Setting the volume per atom of Ba2ZrNbO6 (P4/mmm) by varying the biaxial strain in the (100) plane

We determine the biaxial strain in the (100) plane at which Ba2ZrNbO6 (P4/mmm) has a volume per atom of 13.461 Å³. The tolerance is 0.040 Å³. Calculations use PBEsol as implemented in CP2K. Calculations are available only at -4.5, -3, -1.5 and 0 %.

We start at 0 %. This gives 14.364 Å³. The current result is too high. It is known that stretching a crystal usually gives it more volume. This points to -3 %, which yields 13.764 Å³. We draw a straight line through the last two results. It reaches the target at about -4.5 %. At -4.5 %, the nearest option, we obtain 13.477 Å³. This is within the tolerance, so no further run is needed.